Which of 11 films with (110) faces has an ionisation energy of 5.36 eV, within 0.20 eV? The ionisation energy is calculated with r2SCAN in VASP, one candidate at a time.

For each candidate, previous calculations provide the band gap, as shown below.

```
candidate      crystal structure                    film  band gap (eV)
TiO2(110)               P4_2/mnm                   6.5 Å          2.800
K2NaAlF6(110)              Fm-3m                   5.7 Å          6.341
Li2VO2F(110)                C2/m                   7.9 Å          0.638
SiO2(110)                 rutile                  14.8 Å          4.713
AlN(110)             zinc blende                   7.8 Å          2.842
Na3Bi(110)                 Fm-3m                  16.1 Å          0.170
InN(110)             zinc blende                   5.4 Å          0.753
MgTe2(110)                  Pa-3                  12.4 Å          1.206
Mg3Te2S(110)                   –  12 Å, S at the surface          1.056
CsYHgSe3(110)               Cmcm                   8.1 Å          2.561
ZrO2(110)               I4_1/amd                   7.1 Å          3.755
```

Previous calculations on films with (110) faces show a tendency for the ionisation energy to be higher when the band gap is larger, and this informs the selection.

1. The first candidate is Mg3Te2S(110), whose ionisation energy comes out as 4.37 eV.
2. As the value is below the target, CsYHgSe3(110) is tried next, having a larger band gap (2.561 eV). It yields 5.39 eV.

This matches the target of 5.36 eV within the tolerance, so the search is complete.